### Matching a required band gap within films with (0001) faces

The search covers 10 films with (0001) faces, and ends when a candidate with a band gap of 2.2 eV, within 0.1 eV, is found. Each PBE calculation is done in Quantum ESPRESSO.

For reference, the table below lists the mean nearest-neighbour distance of every candidate from previous calculations.

| candidate | crystal structure | film | mean nearest-neighbour distance (Å) |
|---|---|---|---|
| Y2O3(0001) | R-3c | 15.2 Å | 2.20 |
| Ti9SnPb2(0001) | – | 7 Å, Pb at the surface | 2.87 |
| KLi2Bi(0001) | – | 8 Å, K at the surface | 2.99 |
| Li3Sb(0001) | P6_3/mmc | 16.7 Å | 2.68 |
| Te(0001) | P3_121 | 9.9 Å | 2.83 |
| MgSnO3(0001) | R-3 | 19.0 Å | 2.04 |
| FeCo2(0001) | P-3m1 | 6.2 Å | 2.49 |
| ScAl2N3(0001) | P-3m1 | 12.7 Å | 2.01 |
| AlN(0001) | P6_3/mmc | 8.4 Å | 1.92 |
| AlP(0001) | R-3m | 19.7 Å | 2.34 |

For films with (0001) faces, previous results suggest that the band gap is mostly smaller when the mean nearest-neighbour distance is larger, and the candidates are chosen with this in mind.

The first candidate is FeCo2(0001), with a band gap of 0.0 eV. This is too low, so a crystal with a smaller mean nearest-neighbour distance is tried next: AlN(0001), whose mean nearest-neighbour distance is 1.92 Å. It gives 3.3 eV. Drawing a straight line through the two latest results gives a mean nearest-neighbour distance of about 2.11 Å. MgSnO3(0001), with 2.04 Å, is the nearest of those remaining and gives 2.7 eV. A linear estimate from the last two results points to a mean nearest-neighbour distance of roughly 2.14 Å. The closest remaining candidate is Y2O3(0001), at 2.20 Å, which gives 2.2 eV. That matches the target of 2.2 eV, and the search stops after four runs.